A search of films that contain selenium for a given electron affinity

Which of 11 films that contain selenium reaches an electron affinity of 3.75 eV, within 0.04 eV? Candidates are calculated one after another with PBEsol in VASP.

The band gap of each candidate is known from earlier calculations and is listed below.

```
candidate           crystal structure                     film  band gap (eV)
Ga10Hg5Te4Se6(010)                  –   9 Å, Te at the surface          0.535
RuSe2(001)                       Pa-3                   11.9 Å          0.460
Pb2SeS(110)                      P4mm                    9.2 Å          0.722
Zn3TeSe2(10-10)                     –  10 Å, Te at the surface          1.096
CdSe(110)                 zinc blende                    6.4 Å          1.476
Pb4Te2SeS(010)                   C2/m                    4.4 Å          1.324
Zn6TeSe3S2(100)                    C2                   17.9 Å          1.522
HgCdSe2(11-20)                   P3m1                    8.7 Å          1.095
MgZnSeS(11-20)                    R3m                    6.0 Å          2.466
Ge2TeSe(11-20)                    R3m                    8.1 Å          0.570
SrSe(110)                   rock salt                   11.0 Å          1.627
```

The choice is guided by earlier results for films that contain selenium: where the band gap is larger, the electron affinity is mostly smaller.

The search starts with RuSe2(001): electron affinity is 4.56 eV.

To bring the value down, Pb4Te2SeS(010) (band gap 1.324 eV, so larger) is tried: 3.43 eV.

Linear estimate: band gap near 1.079 eV. The nearest remaining candidate, HgCdSe2(11-20) at 1.095 eV, gives 4.52 eV.

A straight-line estimate gives a band gap of about 1.257 eV. Of the remaining candidates, Zn3TeSe2(10-10) at 1.096 eV is nearest. Result: 3.75 eV.

The target is met within the tolerance, and this crystal ends the search.